# Which of the crystals that contain boron has the wanted minimum direct gap

We look for a minimum direct gap of 3.67 eV, within 0.10 eV, among 11 crystals that contain boron. The candidates are calculated one after the other with PBE+D3(BJ), run in Quantum ESPRESSO 7.5. We start from values found in earlier calculations. The following table gives the formation energy for each candidate.

| candidate | formation energy (eV/atom) |
|---|---|
| NaBH8O7 (P-1) | -1.265 |
| MgB2I8 (P-3m1) | -0.396 |
| GaB3PN3 (P3m1) | 0.106 |
| Al2InBN4 (Amm2) | -0.106 |
| AlB5As6 (P-62m) | 0.489 |
| Al2Ga3B3N8 (Pmm2) | -0.495 |
| B2AsN (Cmm2) | 0.120 |
| AlB6N7 (Fmm2) | -1.145 |
| Al2GaBN4 (Amm2) | -0.490 |
| B4PN3 (P-6m2) | -0.260 |
| AlGaBN3 (P6_3mc) | -0.157 |

A trend from earlier results guides the choice. Among crystals that contain boron, those whose formation energy is higher mostly have a minimum direct gap that is smaller. We begin with Al2GaBN4. Its minimum direct gap comes out as 2.02 eV. We are below the target, so the next crystal should have a lower formation energy. AlB6N7 fits, with -1.145 eV/atom, and gives 3.69 eV. This is within the tolerance of the target, so this crystal is the one we were looking for.